The task: find one of 9 crystals of the CsCl type whose Grüneisen parameter is 1.70, within 0.02. We calculate candidates one by one with PBE in Quantum ESPRESSO.

Earlier work gives us the Debye temperature for all candidates. The table collects them.

| candidate | elastic Debye temperature (K) |
|---|---|
| YCu | 294 |
| HfRu | 346 |
| AlNi | 503 |
| ZrRu | 379 |
| TaNb | 255 |
| AlRu | 515 |
| AlIr | 362 |
| YZn | 285 |
| AlRh | 471 |

Earlier data on crystals of the CsCl type show a trend. Those with a higher Debye temperature mostly also have a larger Grüneisen parameter. We let this trend guide the search. First we calculate YCu. We get 1.53. The result lies below the target. The next candidate needs a higher Debye temperature. We take AlIr (362 K) and get 2.12. This is too high. So we pick a crystal with a lower Debye temperature: HfRu, with 346 K. It gives 1.71. HfRu meets the target with 1.71. The search takes three runs.